## Picking a candidate from films that contain chlorine by electron affinity

The question is which of 11 films that contain chlorine has an electron affinity of 2.561 eV, within 0.100 eV. We calculate the electron affinity one candidate at a time with PBE in CP2K.

The band gap for each candidate is already known from earlier calculations:

```
candidate	crystal structure	film	band gap (eV)
CuCl(110)	zinc blende	3.8 Å	1.41
K2BrCl(11-20)	R-3m	6.9 Å	3.71
K5Br2Cl3(100)	C2/m	19.9 Å	3.66
CaCl2(111)	–	8 Å, Cl at the surface	5.15
BiSeCl(001)	Pnma	11.7 Å	1.65
CaBrCl(111)	–	8 Å, Br at the surface	4.94
Ca2ClF3(010)	–	8 Å, Cl at the surface	3.35
Ag2BrCl(11-20)	R-3m	8.1 Å	1.18
Cs2BrCl(10-10)	R-3m	8.9 Å	2.79
Cd2PCl(11-20)	–	9 Å, P at the surface	0.81
Cs2TeCl6(111)	Fm-3m	12.5 Å	2.70
```

Earlier results for films that contain chlorine show that a larger band gap mostly goes with a smaller electron affinity. We use that to guide the choice.

1. Our first run is on CuCl(110), which gives 3.397 eV.
2. That is too high, so we move to a crystal with a larger band gap: Cs2TeCl6(111), at 2.70 eV. It gives 3.589 eV.
3. That went the wrong way. Cs2TeCl6(111) does not follow the rule of thumb, which tells us band gap is not all that counts. On with the search. Since the value is too high, we try K2BrCl(11-20), which has a larger band gap of 3.71 eV. Result: 1.754 eV.
4. A linear estimate from the last two points lands at about 3.27 eV for band gap. The closest remaining candidate is Ca2ClF3(010) (3.35 eV), which gives 3.445 eV.
5. Linear estimate from the last two results: a band gap of about 3.54 eV. Among the candidates left, K5Br2Cl3(100) is closest (3.66 eV) and gives 2.512 eV.

So this is the one, and the search ends here.